The question is at which share of Mo replaced by W the volume per atom of Mo (bcc) reaches 15.74 Å³, within 0.02 Å³, and SG4 calculations in VASP 6.6.1 are used to find it. Only 0, 25, 50, 75 and 100 % are available as settings for the runs.

Starting at 75 %, the calculation yields 15.66 Å³. The result lies below the target, and a second run at 25 % is needed to see which way the value moves. It comes out at 15.46 Å³. Following a linear estimate based on the last two runs, the target lies near 95 %. The nearest available choice, 100 %, gives 15.75 Å³. That meets the target within the tolerance, so we can stop here.